## Screening crystals of space group Pmm2 that contain oxygen for a given shear modulus

We search 12 crystals of space group Pmm2 that contain oxygen for a shear modulus of 75.19 GPa, within 3.00 GPa, calculating one candidate after another with SevenNet-0 as implemented in SevenNet 0.13.0. From earlier calculations, we have the following values of formation energy for the candidates.

| candidate | formation energy (eV/atom) |
|---|---|
| Hf3NbO8 | −3.2108 |
| KLaHf2O6 | −3.3336 |
| BaZr2SnO6 | −2.8538 |
| BaSrZr2O6 | −3.2476 |
| K2In2TeSO2 | −1.0679 |
| CsTiSeO | −1.6552 |
| KLaTi2O6 | −3.0943 |
| Ba2SrZr3O9 | −3.2547 |
| BaZr2PbO6 | −2.8621 |
| BaSrTiPbO6 | −2.4165 |
| KLaZr2O6 | −3.1754 |
| CsLiTa2O6 | −2.6267 |

The choice is guided by earlier results for crystals of space group Pmm2 that contain oxygen: those whose formation energy is higher mostly have a shear modulus that is lower.

1. Our first calculation, for CsLiTa2O6, yields 22.81 GPa.
2. With the result below the target, we try KLaHf2O6, whose formation energy of −3.3336 eV/atom is lower. Its result is 72.36 GPa.

This crystal fits the target of 75.19 GPa, which ends the search.